### Searching crystals of space group Pmn2_1 for a target formation energy

Among 9 crystals of space group Pmn2_1, we look for a formation energy of -0.66 eV/atom within 0.06 eV/atom, computing each candidate with PBEsol in SIESTA.

The table below lists the mean nearest-neighbour distance of each candidate from earlier calculations.

\begin{tabular}{lr}
\hline
candidate & mean nearest-neighbour distance (Å) \\
\hline
NiPtSi2 & 2.349 \\
CuAg2Sn & 2.812 \\
Ga2AsP & 2.392 \\
ZnGa4Au & 2.640 \\
Ti2Ni2SiGe & 2.402 \\
ZrTiN & 2.135 \\
Ga2AsN & 2.083 \\
MoSnO4 & 2.024 \\
TiPtSi2 & 2.546 \\
\hline
\end{tabular}

The choice follows a trend seen in earlier results for crystals of space group Pmn2_1. Those with a larger mean nearest-neighbour distance mostly also have a higher formation energy. The search opens with ZnGa4Au. Its formation energy is -0.09 eV/atom. The result lies above the target. We move to a smaller mean nearest-neighbour distance and choose Ti2Ni2SiGe (2.402 Å), which yields -0.82 eV/atom. To raise the result, we pick TiPtSi2, whose mean nearest-neighbour distance is larger at 2.546 Å. The calculation gives -0.64 eV/atom. The value meets the target of -0.66 eV/atom within the tolerance, so this crystal is the one we want.